At which pressure does the density of V3Si (Pm-3n) reach 5.768 g/cm³, within 0.020 g/cm³? Calculations with LAK in VASP answer this. The choice is limited to 0, 4, 8 and 12 GPa, since runs are possible only there.

At 0 GPa, the first run gives 5.657 g/cm³. So far the result is too low, and pressure raises the density. The search therefore continues with 4 GPa, giving 5.762 g/cm³. This is within the tolerance, so the search ends after two runs.